Screening sheets that contain hydrogen by energy above the bulk

Goal: find, among 9 sheets that contain hydrogen, a crystal whose energy above the bulk is within 0.03 J/m² of 0.46 J/m². The energy above the bulk of each candidate is calculated separately with MACE-MPA-0+D3(BJ) in MACE 0.3.16.

For each candidate, the layer spacing is known from earlier calculations:

| candidate | form | layer spacing (Å) |
|---|---|---|
| AlHO2 | 2 layers | 5.9933 |
| SrH4O3 | 2 layers | 5.8650 |
| CdH2O2 | 4 layers | 4.6569 |
| MgH2O2 | 3 layers | 4.6768 |
| ZnCdH4O4 | 2 layers | 4.5944 |
| MgZnH4O4 | 2 layers | 4.6161 |
| CaH2O2 | 3 layers | 4.7916 |
| Li3AuH4O4 | 2 layers | 5.3814 |
| As3H5O10 | 2 layers | 5.4618 |

Among sheets that contain hydrogen, a larger layer spacing has mostly gone with a higher energy above the bulk in earlier results, and the search uses this as a guide. Candidate 1, SrH4O3, yields 1.24 J/m². Too high. Next is MgZnH4O4, whose layer spacing is smaller at 4.6161 Å. Result: 0.39 J/m². Joining the last two results by a straight line gives a layer spacing of roughly 4.7190 Å. Among those left, MgH2O2 is nearest at 4.6768 Å. It yields 0.47 J/m². This value matches the target of 0.46 J/m² within the tolerance, so the search ends with this crystal.